# Screening of crystals of two elements for a set maximum zone-centre phonon frequency without LO shift

Among 13 crystals of two elements, a crystal with a maximum zone-centre phonon frequency without LO shift of 255.66 cm⁻¹, within 20.00 cm⁻¹, is sought. Each maximum zone-centre phonon frequency without LO shift comes from a vdW-DF-cx calculation in VASP, done one candidate after another.

Values of the volume per atom from earlier calculations are collected below for all candidates.

```
candidate         volume per atom (Å³)
TaN (WC type)                     10.7
MgS (wurtzite)                    22.7
SiSn (wurtzite)                   27.3
MgSe (wurtzite)                   26.4
MoN (WC type)                     10.0
VN (WC type)                       8.4
MgTe (wurtzite)                   33.7
AlRu (CsCl type)                  13.3
RuMo (WC type)                    14.3
TaRu (CsCl type)                  15.6
GaRu (CsCl type)                  13.4
AlFe (CsCl type)                  11.6
NiTe (NiAs type)                  18.0
```

Earlier results for crystals of two elements show that those with a larger volume per atom mostly have a lower maximum zone-centre phonon frequency without LO shift, and this guides the choice.

The search begins with VN, which gives 607.62 cm⁻¹. Too high. Next comes SiSn, whose volume per atom is larger at 27.3 Å³, and it gives 343.92 cm⁻¹. From a linear estimate through the last two results, the target lies near a volume per atom of 33.6 Å³. The closest remaining candidate is MgTe, at 33.7 Å³, giving 262.15 cm⁻¹. With the target of 255.66 cm⁻¹ met within the tolerance, this crystal is the one that was looked for.